We want to find the biaxial strain in the (001) plane at which GeSn (zinc blende) has an in-plane stress of 1.122 GPa, allowing a tolerance of 0.300 GPa. The calculations use PBEsol in VASP. Only the settings -3, -1.5, +1.5 and +3 % were available for the runs.

The initial setting is -1.5 %, and it gives -1.332 GPa. With the value too low, the choice of the next setting follows from the fact that more stretching needs more tensile stress. Accordingly, +3 % is tried next, and it yields 2.186 GPa. A straight line through the last two runs reaches the target at about +1.6 %. The nearest available setting is +1.5 %, which gives 1.165 GPa. Since this matches the target of 1.122 GPa within the tolerance, no further runs are needed.

All runs discussed so far are summarized in the following table, listed in the sequence in which they were carried out.

```
strain (%),in-plane stress (GPa)
-1.5,-1.332
3,2.186
1.5,1.165
```